The question addressed here is what biaxial strain in the (100) plane gives SnO2 (rutile) a minimum direct gap of 0.534 eV, allowing a deviation of 0.020 eV. It is answered by calculations with PBEsol in GPAW. All calculations start from structures relaxed with r2SCAN. Runs can be carried out at -1, 0, +1 and +2 % and at no other settings.

The value obtained at 0 %, the starting point, is 0.716 eV.
Being above the target, the first value does not by itself indicate how to proceed, so -1 % is tried next and gives 0.838 eV.
The last step went in the wrong direction, so the next run is made on the other side, at +1 %, giving 0.618 eV.
The last two runs, joined by a straight line, point to approximately +1.8 %. At +2 %, the closest available setting, the value is 0.533 eV.
This value meets the target within the tolerance, and the search is therefore complete.

The table below lists each run described above, in the sequence in which it was performed.

```
strain (%)	minimum direct gap (eV)
0	0.716
-1	0.838
1	0.618
2	0.533
```